On the strain along [100] under uniaxial stress required for a given volume per atom of Sr3Ir2O7 (Ccce)

The question considered here is which strain along [100] under uniaxial stress gives Sr3Ir2O7 (Ccce) a volume per atom of 13.063 Å³, to within 0.007 Å³. It is answered with PBEsol calculations carried out in the unnamed code. The set of settings at which calculations were possible is limited to -2, -1, 0, +1 and +2 %.

The first calculation, at 0 %, gives 12.997 Å³. The value obtained so far is too low. Since stretching a crystal usually gives it more volume, the next run uses +1 %, which gives 13.028 Å³. The last two results, joined by a straight line, indicate a setting of about +2.1 %. The next run uses the closest available value, +2 %, and gives 13.064 Å³. The result is therefore within the tolerance, and the search concludes.